The goal is to find the biaxial strain in the (0001) plane at which the density for Mg2TiGeO6 (R3) comes to 4.61 g/cm³, within 0.01 g/cm³. I ran LDA calculations in VASP 6.6.1 at several settings. We can only run at -3, -2, -1 and 0 %, which means the closest match among those is the best we can report.

The first setting tried is -1 %, which gives 4.59 g/cm³. The current value is too low, and stretching a crystal usually lowers its density. That makes -3 % the sensible next step. It gave 4.71 g/cm³. With the target bracketed by -3 % and -1 %, the next setting is -2 %, between them. That gives 4.65 g/cm³. So the search ends without a match. The results for -2 % and -1 % bracket 4.61 g/cm³, but both are outside the tolerance. The nearest is -1 % at 4.59 g/cm³, and a linear interpolation suggests the target would be reached at about -1.3 %.